# Screening of crystals that contain nitrogen with respect to density of states near the Fermi level

Which of 15 crystals that contain nitrogen has a density of states near the Fermi level of 0.38 states/eV per atom, within 0.03 states/eV per atom, was determined by calculating the density of states near the Fermi level of the candidates one by one with PBE in VASP. Below, the volume per atom known from earlier calculations is tabulated for each of the candidates.

```
candidate         volume per atom (Å³)
Ta2Cr3CN4 (P3m1)                   9.4
Nb4CN2 (I4/mmm)                   12.2
Ta6CN2 (P312)                     13.6
ZrHf3N4 (C2/m)                    11.8
VMoN2 (Pmm2)                       9.4
YInAs2N4 (P-4m2)                  13.4
Ti4VCN4 (R3m)                      9.5
Ga4As2PN (R3m)                    20.0
HfTi2N3 (P-3m1)                   10.3
Hf3AlN (Cmcm)                     16.8
V2GaN (P6_3/mmc)                  11.8
Na4PBr2N (P3m1)                   23.5
NbVCN (Pmm2)                      10.2
Hf4CN3 (C2/m)                     11.9
Nb3VN4 (P-6m2)                    10.4
```

The choice of the next candidate was based on earlier results for crystals that contain nitrogen, according to which a larger volume per atom is mostly accompanied by a lower density of states near the Fermi level.

The calculation for Ta6CN2, chosen as the first candidate, yielded 0.30 states/eV per atom. Since the value fell short of the target, Hf4CN3, with a smaller volume per atom of 11.9 Å³, was calculated next, yielding 0.27 states/eV per atom. The result for Hf4CN3 moved away from the target, contrary to the rule of thumb, which indicates that the volume per atom is not the only factor. The search was nevertheless continued. As the value was too low, Ti4VCN4 was taken next because of its smaller volume per atom of 9.5 Å³. A value of 0.48 states/eV per atom was obtained. A straight line through the last two results put the target at a volume per atom of about 10.6 Å³. Of the candidates left, Nb3VN4 came nearest, at 10.4 Å³, and gave 0.15 states/eV per atom. According to a linear estimate, the target corresponded to a volume per atom of about 9.8 Å³. The next candidate was NbVCN (10.2 Å³), which gave 0.71 states/eV per atom. This result is too high, so a crystal with a larger volume per atom was chosen next: HfTi2N3, whose volume per atom is 10.3 Å³. It gave 0.37 states/eV per atom. Agreement within the tolerance was thereby obtained, and the search among the crystals was ended after six runs.